Target: a strain normal to the plane of −1.86 % for AgSnF6 (P-1), within 0.40 %. Setting varied: biaxial strain in the (001) plane. Each run is calculated with PBEsol in SIESTA 5.4.2. The workflow accepts -3, -1.5, +1.5 and +3 % as settings and no others.

Starting at +3 %, the run returns −3.54 %. It is known that a crystal that is stretched in a plane usually gets thinner across it. As the value so far is too low, +1.5 % is the appropriate next setting. It yields −1.78 %. The target of −1.86 % is met within the tolerance after two runs.